Which of the single layers has the wanted electron affinity

Among 9 single layers, we search for an electron affinity of 4.411 eV, with a tolerance of 0.050 eV. The electron affinity is calculated for one candidate after another, with PW91 in Quantum ESPRESSO. The relaxation of the structures was done beforehand, with PBEsol.

The table below lists the band gap of each candidate. These values come from earlier calculations.

<table>
<tr><th>candidate</th><th>band gap (eV)</th></tr>
<tr><td>ZrNCl</td><td>1.9</td></tr>
<tr><td>HfSnS4</td><td>0.3</td></tr>
<tr><td>GaTe</td><td>1.5</td></tr>
<tr><td>GaS</td><td>2.6</td></tr>
<tr><td>SiGe5P6</td><td>1.8</td></tr>
<tr><td>GaSe</td><td>2.1</td></tr>
<tr><td>BiSbTeSe2</td><td>0.9</td></tr>
<tr><td>HfSeS</td><td>0.8</td></tr>
<tr><td>ZrBrN</td><td>1.7</td></tr>
</table>

Earlier results for single layers show a trend. Those with a larger band gap mostly have a smaller electron affinity. I used this to choose the next candidate. The first candidate is HfSnS4. Its electron affinity comes out as 6.259 eV. Since the result is too high, we look for a larger band gap. GaSe has 2.1 eV. Its result is 3.785 eV. From the last two results, a straight line suggests a band gap near 1.6 eV. We take ZrBrN, whose band gap is 1.7 eV. The result is 4.609 eV. A linear estimate from the last two results gives a band gap of about 1.8 eV. SiGe5P6 is the closest of the remaining candidates, with 1.8 eV. It gives 3.906 eV. At this point no candidate is left to try in the expected range. The search rule and the earlier results put the band gap of the wanted crystal between 1.7 eV and 1.8 eV. The closest we found was ZrBrN, at 4.609 eV. The search ends without a crystal that fits.